Memo: which of the crystals of space group R-3c that contain oxygen meets the wanted lattice parameter a

The question is which of 12 crystals of space group R-3c that contain oxygen has a lattice parameter a of 4.643 Å, within 0.030 Å. I calculate the lattice parameter a with PET-MAD-S 1.6+D3(BJ) in UPET, one candidate at a time.

For each candidate I already have the mean atomic mass:

```
candidate  mean atomic mass (u)
Y2O3                       45.2
LaGaO3                     51.3
Rh2O3                      50.8
ZnCO3                      25.1
YAlO3                      32.8
CaCO3                      20.0
LiNbO3                     29.6
CdCO3                      34.5
Al2O3                      20.4
Ga2O3                      37.5
In2O3                      55.5
MgCO3                      16.9
```

Among crystals of space group R-3c that contain oxygen, a higher mean atomic mass has mostly gone with a larger lattice parameter a in earlier results, so I chose the next candidate on that basis. I began with CaCO3. Its lattice parameter a comes out as 4.986 Å. That is too high, so the next candidate should have a lower mean atomic mass. I chose MgCO3, whose mean atomic mass is 16.9 u. It gives 4.622 Å. That is within tolerance of the target, so this is the crystal the search was for.